## Finding the biaxial strain in the (010) plane that sets the density of Fe2CoPd (Cmmm)

The density of Fe2CoPd (Cmmm) should come to 9.004 g/cm³, give or take 0.005 g/cm³. We vary the biaxial strain in the (010) plane and compute the density with PET-OMat-S in UPET 0.3.1. We can only run the calculations at -1, 0, +1 and +2 %.

We start at 0 %. The result is 9.039 g/cm³. The value so far is too high. Since stretching a crystal usually lowers its density, the next setting is +2 %. It gives 8.974 g/cm³.

From the last two runs, a straight line hits the target at roughly +1.1 %. At +1 %, the closest setting, the result is 9.003 g/cm³. The target is met at +1 %, with 9.003 g/cm³, after three runs.